# Screening films with (001) faces that contain iodine for a given electron affinity

This section searches 9 films with (001) faces that contain iodine for an electron affinity of 2.82 eV, with a tolerance of 0.09 eV. The electron affinity of each candidate is computed in turn with VASP at the PBE level.

The following table gives the mean nearest-neighbour distance of every candidate. These values come from earlier calculations.

```
candidate	crystal structure	film	mean nearest-neighbour distance (Å)
Zn2As3I(001)	C2/c	3.9 Å	2.5735
SrLaI4(001)	C2/c	6.2 Å	3.2436
Cs2KI3(001)	–	11 Å, Cs at the surface	3.5975
KIO4(001)	I4_1/a	6.5 Å	1.9760
KI(001)	–	11 Å, K at the surface	3.5601
Rb2KI3(001)	–	11 Å, Rb at the surface	3.5937
KNa2I3(001)	–	11 Å, Na at the surface	3.3281
TlI(001)	rock salt	14.2 Å	3.4060
Hg2As3I(001)	C2/c	4.2 Å	2.6050
```

Among films with (001) faces that contain iodine, a larger mean nearest-neighbour distance has mostly gone together with a smaller electron affinity in earlier results, and the choice was made accordingly.

The first calculation is for Hg2As3I(001) and gives 3.79 eV. Because the result is too high, KNa2I3(001) is calculated next, as its mean nearest-neighbour distance of 3.3281 Å is larger. It gives 2.77 eV. This crystal is therefore the one that was looked for.